**A target density for MgO (rock salt) and the biaxial strain in the (001) plane that yields it**

Which biaxial strain in the (001) plane gives MgO (rock salt) a density of 3.490 g/cm³? A result within 0.006 g/cm³ counts as a hit. Runs are made with PBEsol in Quantum ESPRESSO. The runs are limited to 0, +0.8, +1.6 and +2.4 %.

We start at 0 %. The result is 3.571 g/cm³. So far the result is too high. Since stretching a crystal usually lowers its density, we move to +0.8 %. The result is 3.532 g/cm³. By a straight line through the last two points, the target lies at about +1.66 %. We run at +1.6 %, the nearest setting. This gives 3.493 g/cm³. The value lies within the tolerance. We stop after three runs.

All runs just described are gathered in the table below. Read it from top to bottom to follow the order of the work.

| strain (%) | density (g/cm³) |
|---|---|
| 0 | 3.571 |
| 0.8 | 3.532 |
| 1.6 | 3.493 |